**Share of S replaced by Se as a control on the transverse speed of sound of Li3SbS3 (R-3)**

We ask at which share of S replaced by Se the transverse speed of sound of Li3SbS3 (R-3) reaches 2.111 km/s, within 0.010 km/s, and answer with PET-OMat-S calculations in UPET 0.3.1. Runs are available at 16.7, 50, 83.3 and 100 % and at no other setting.

The search begins at 50 %, which gives 2.274 km/s.

Since the value exceeds the target and one run gives no direction, we add a run at 100 %. It returns 2.114 km/s.

The result lies within the tolerance, which ends the search after two runs.